This memo sets out a search for the strain along [001] under uniaxial stress giving Cu3Ag3Sn2 (Pm) a uniaxial stress of −0.732 GPa within 0.070 GPa, using PET-OMat-S calculations in UPET. For this study, calculations are possible at -1.6, -0.8, +0.8 and +1.6 % and at no other setting.

At +1.6 % the result is 0.715 GPa. The value so far is too high. Since more stretching needs more tensile stress, the next setting is +0.8 %, on the side this indicates. It gives 0.368 GPa. A straight line through the last two runs reaches the target at about −1.74 %. The nearest available setting is −1.6 %, which gives −0.765 GPa. This meets the target of −0.732 GPa within tolerance. The search is complete after three runs.